At which biaxial strain in the (100) plane does CuAu7 (C2/m) attain a volume per atom of 16.66 Å³, to within 0.02 Å³? This was determined from PBEsol calculations performed with GPAW. Calculations are available only at the following settings: 0, +1, +2 and +3 %.

An initial calculation at +2 % yields 16.93 Å³. It is known that stretching a crystal usually gives it more volume. As the value so far was too high, the search moved to 0 %, where the result was 16.67 Å³. This lies within the tolerance of the target value, and the search therefore stops here.